The question is at which biaxial strain in the (0001) plane the density of Si3Ge5 (P3m1) comes to 4.18 g/cm³, within 0.01 g/cm³. The runs use PBEsol in GPAW 26.7.0. The choice of setting is limited to -1.2, 0, +1.2 and +2.4 %.

Run 1 is at 0 %. It gives 4.26 g/cm³.

The value is too high. We know that stretching a crystal usually lowers its density. So we move to +1.2 %. The result is 4.18 g/cm³.

This is within the tolerance. The search ends.